Si2GeSn3N8 (Cm): finding the pressure that gives the wanted density

We want the density of Si2GeSn3N8 (Cm) to be 6.589 g/cm³, give or take 0.010 g/cm³. The setting we change is the pressure. Each run is an r2SCAN calculation in the unnamed code. Keep the available settings in mind. They are 0, 2.5, 5 and 10 GPa, and nothing in between.

The first try is at 0 GPa, and it gives 6.447 g/cm³. The last value was too low. Since pressure raises the density, the right move is toward 2.5 GPa. The result there is 6.518 g/cm³. A straight line through the last two runs reaches the target at about 5.0 GPa. The nearest available setting is 5 GPa. It gives 6.585 g/cm³. That is within the tolerance, so the search stops here.